Tuning the minimum direct gap of SiGeP2 (P3m1) by pressure

The pressure at which the minimum direct gap of SiGeP2 (P3m1) equals 0.820 eV within 0.020 eV is sought. Calculations are carried out with LDA in FLEUR. Prior to these calculations, all structures were relaxed with rVV10. Runs are restricted to the settings 0, 0.5, 1 and 2 GPa.

The initial setting is 0 GPa, for which the calculation gives 1.173 eV. With the first run made at a limit of the range and its value too high, settings on only one side are left for consideration. 0.5 GPa is selected next. The result is 1.073 eV. A linear estimate places the target at about 1.76 GPa. Since 2 GPa is the nearest setting available, the next run is made there, with a result of 0.827 eV. The target is thereby met within the tolerance, so no further runs are made.